We searched 8 crystals that contain potassium for one with a formation energy of -1.20 eV/atom (within 0.10 eV/atom). Candidates were calculated one after another with vdW-DF2 in SIESTA 5.4.2. Earlier calculations had given the volume per atom for every candidate, as shown in the following table.

```
candidate  structure  volume per atom (Å³)
K5NaSe3        P-62m                  36.9
K5NaTe3        P-62m                  43.8
RbKCd2F6       Fm-3m                  18.5
RbKCa2F6       Fm-3m                  18.5
RbKMg2F6       Fm-3m                  14.1
RbKZn2F6       Fm-3m                  14.9
K7LiS4         P-43m                  32.6
K5NaS3         P-62m                  33.3
```

Earlier results had shown that, for crystals that contain potassium, the volume per atom and formation energy mostly rise together, a larger volume per atom going with a higher formation energy. This informed the choice.

The first candidate was RbKZn2F6, and its formation energy came out as -2.92 eV/atom. The value was below the target. We moved to a larger volume per atom and took K7LiS4 (32.6 Å³), which gave -1.42 eV/atom. The last two results, on a straight line, pointed to a volume per atom of about 35.2 Å³. Among those left, K5NaSe3 (36.9 Å³) was nearest. Its result was -1.17 eV/atom. That matched the target of -1.20 eV/atom, and no further crystals were checked.